Choosing share of Cl replaced by H to set the transverse speed of sound of LiCl (rock salt)

The aim is to find the share of Cl replaced by H at which LiCl (rock salt) has a transverse speed of sound of 3.704 km/s, to within 0.100 km/s. I use PBEsol in VASP 6.6.1. Runs are available at 0, 25, 50, 75 and 100 % and at no other settings.

At 75 %, the result is 4.995 km/s. This is too high. A single run does not tell me the direction, so I add a run at 50 % and get 4.148 km/s.

Since the last step helped but did not suffice, I go further, to 0 %, and obtain 3.316 km/s. Drawing a straight line through the last two results puts the target near 23 %. At 25 %, the nearest setting, I obtain 3.667 km/s. With 3.667 km/s at 25 %, the target of 3.704 km/s is met, using four runs in all.